Which biaxial strain in the (0001) plane brings the density of Zr6GaSn (P-6m2) to 7.347 g/cm³, within 0.010 g/cm³, was established by successive PET-OMat-S calculations with UPET. Only the settings -3, -2, -1 and 0 % can be examined, as the runs are restricted to these values.

Starting at 0 %, the calculation gives 7.062 g/cm³. Because stretching a crystal usually lowers its density, a result that is too low points to the side of the range where -2 % lies, and the run at that setting gave 7.237 g/cm³.

From the last two runs, a linear estimate puts the target at roughly -3.3 %. The closest setting that can be used is -3 %, where the value is 7.343 g/cm³. That result falls within the tolerance, which brought the search to an end.

All runs mentioned in the preceding account are summarized below in their original order.

| strain (%) | density (g/cm³) |
|---|---|
| 0 | 7.062 |
| -2 | 7.237 |
| -3 | 7.343 |